Which of the crystals that contain palladium reaches the wanted mean nearest-neighbour distance

The aim is to find, among 12 crystals that contain palladium, a crystal whose mean nearest-neighbour distance is 2.263 Å to within 0.020 Å. The mean nearest-neighbour distance was computed with PBEsol in VASP 6.6.1, one candidate at a time.

The following table gives the known mean atomic mass of each candidate.

| candidate | mean atomic mass (u) |
|---|---|
| Sr2PdTeO6 (I4/m) | 50.53 |
| CeGa2Pd2 (P4/nmm) | 98.48 |
| MnFeCo3Pd3 (P2/m) | 75.86 |
| LiAl2HgPd4 (R-3m) | 85.90 |
| Ca4PdO6 (R-3c) | 32.98 |
| Pd2TeS3 (Pc) | 72.77 |
| PdSb3 (Im-3) | 117.93 |
| ZnAl3Pd2Pt2 (Fmm2) | 93.67 |
| GaPd5As (P4/mmm) | 96.68 |
| VCoNi3Pd3 (P-4m2) | 75.65 |
| Cu4AuPd3 (Pmm2) | 96.30 |
| Fe2Ni3Pd3 (Pm) | 75.88 |

For crystals that contain palladium, earlier results indicate that the mean nearest-neighbour distance is mostly larger where the mean atomic mass is higher. The choice of candidates follows this trend. The first candidate is LiAl2HgPd4, whose mean nearest-neighbour distance comes out as 2.563 Å. This is above the target, so we turned to Sr2PdTeO6, whose mean atomic mass of 50.53 u is lower. Its result is 2.097 Å. The linear estimate based on the last two results is a mean atomic mass of about 63.13 u. We therefore calculated Pd2TeS3, whose mean atomic mass of 72.77 u is the closest among those left, and obtained 2.271 Å. This crystal therefore meets the requirement, and no further candidates need to be calculated.